Searching crystals of space group P4/mmm that contain ruthenium for a chosen elastic constant C12

Which of 10 crystals of space group P4/mmm that contain ruthenium has an elastic constant C12 of 199.41 GPa, within 3.00 GPa? To find out, we calculate the elastic constant C12 with PBE in VASP 6.6.1, one candidate at a time. From previous calculations, the candidates have these values of formation energy:

| candidate | formation energy (eV/atom) |
|---|---|
| TaCu2Ru | -0.020 |
| NiRuSi2 | -0.445 |
| TaCoRu2 | -0.194 |
| TaAlRu2 | -0.659 |
| TaNi2Ru | -0.319 |
| ZrRuSi2 | -0.403 |
| CoRuSi2 | -0.497 |
| TiRu2Mo | -0.268 |
| Al2NiRu | -0.694 |
| Al2CuRu | -0.510 |

Previous results give us a rule of thumb for crystals of space group P4/mmm that contain ruthenium. When their formation energy is higher, their elastic constant C12 is mostly higher too, and this guides the choice.

The first candidate is TiRu2Mo, with an elastic constant C12 of 133.63 GPa.

That falls short of the target, which points to a higher formation energy. The choice is TaCu2Ru, with a formation energy of -0.020 eV/atom, and it comes out at 201.23 GPa.

This crystal fits the target of 199.41 GPa, and the search ends here.